### A search for Young's modulus among crystals of space group Pm that contain gallium

Here we search 12 crystals of space group Pm that contain gallium for a Young's modulus of 165.28 GPa, to within 4.00 GPa. Each candidate is calculated in turn with MACE-MPA-0, using MACE. The table below shows each candidate's formation energy, as found in earlier calculations.

```
candidate    formation energy (eV/atom)
AlGa2BP3N                       -0.3349
AlGa3In4N8                      -0.3109
GaInB2N4                        -0.3831
GaIn5SbAs4P                     -0.2083
AlGa7Sb2N6                      -0.1913
AlGa7Sb2P6                      -0.3294
AlGa7Sb2As6                     -0.2924
AlGa2BAs4                       -0.1545
ZrTi3Al3Ga                      -0.4170
Al2GaInO6                       -2.4163
AlGa2InSb3P                     -0.1683
AlGa2BSb4                        0.0511
```

Previous results for crystals of space group Pm that contain gallium point to a simple pattern. Where the formation energy is higher, the Young's modulus is mostly lower, and the search follows that.

We start with GaInB2N4. Its Young's modulus comes out at 140.48 GPa. The result is below the target. Moving to a lower formation energy, we try ZrTi3Al3Ga (-0.4170 eV/atom), which gives 163.90 GPa. This crystal fits the target, and the search ends here.